The formation energy of crystals that contain aluminium: a screening study

Among 11 crystals that contain aluminium, a crystal with a formation energy of -0.98 eV/atom, within 0.04 eV/atom, is sought. Each candidate is calculated in turn with LDA using GPAW 26.7.0. Values of mean nearest-neighbour distance for all candidates are available from previous calculations:

| candidate | structure | mean nearest-neighbour distance (Å) |
|---|---|---|
| Al3As2P | P3m1 | 2.396 |
| Al3Cu2Ru | P4/mmm | 2.533 |
| Al2GaInN4 | P3m1 | 1.924 |
| LuScAl2O6 | I-42m | 1.913 |
| Al2SbAs | P3m1 | 2.498 |
| Al2NiMo | Heusler | 2.566 |
| Al6Ag | R-3 | 2.802 |
| TiAl2Ag | P-6m2 | 2.747 |
| AlInTe3 | P6_3/mmc | 2.748 |
| Al2In4B2SbAs7 | Amm2 | 2.316 |
| Al4TeSe2S | P3m1 | 2.455 |

As a guide, earlier data on crystals that contain aluminium show that the formation energy is mostly higher for those whose mean nearest-neighbour distance is larger. Candidate 1 is AlInTe3, and the result is -0.16 eV/atom. This is above the target, so the next candidate has a smaller mean nearest-neighbour distance: Al2SbAs, with a mean nearest-neighbour distance of 2.498 Å. It gives -0.27 eV/atom. Since the value exceeds the target, a crystal with a smaller mean nearest-neighbour distance is chosen next. This is Al2In4B2SbAs7, at 2.316 Å, which gives -0.05 eV/atom. For Al2In4B2SbAs7, the result departed from the target, in contrast to the expected trend. This shows that the mean nearest-neighbour distance alone does not decide the result. The search continues. Since the value exceeds the target, a crystal with a smaller mean nearest-neighbour distance is chosen next. This is Al2GaInN4, at 1.924 Å, which gives -1.00 eV/atom. This matches the target within the tolerance, so this crystal is the one sought.